Among 11 crystals that contain silicon, I searched for a maximum lasting d-shell moment of 2.41 μB within 0.10 μB, running PBEsol+DMFT in w2dynamics for one candidate at a time. Geometries come from an earlier relaxation with PBEsol. The calculations assume a paramagnet at 600 K. Known maximum instantaneous d-shell moments from earlier calculations, per candidate:

```
candidate,structure,max. instantaneous moment of a d shell (μB)
FeSiGe,I4/mmm,1.626
Mn5CoSi6,Immm,2.169
FeCo3Si2,P3m1,1.749
FeCo2Si,Heusler,2.694
TiTaSiC3,Imm2,1.498
Mn4Co2SiSn,P-4m2,3.331
BaMn2Si2,I4/mmm,2.732
CaCoNiSi2,I-4m2,1.373
Fe6SiSn2,P-62m,2.305
Mn4Fe7RhSi4,P-43m,3.150
ZnFe2Co4Si,P4/mmm,2.738
```

In crystals that contain silicon, the maximum instantaneous d-shell moment and maximum lasting d-shell moment have mostly moved together in earlier results: a larger maximum instantaneous d-shell moment, a larger maximum lasting d-shell moment. That is used to pick the next candidate. First candidate: Mn5CoSi6, with a maximum lasting d-shell moment of 1.18 μB. Too low. Moving to a larger maximum instantaneous d-shell moment, I ran ZnFe2Co4Si (maximum instantaneous d-shell moment 2.738 μB) and got 2.53 μB. From a straight-line estimate the target should lie at a maximum instantaneous d-shell moment of about 2.687 μB. Next is FeCo2Si (2.694 μB), giving 2.48 μB. That is close enough to 2.41 μB to be within the tolerance, so this crystal is the one sought.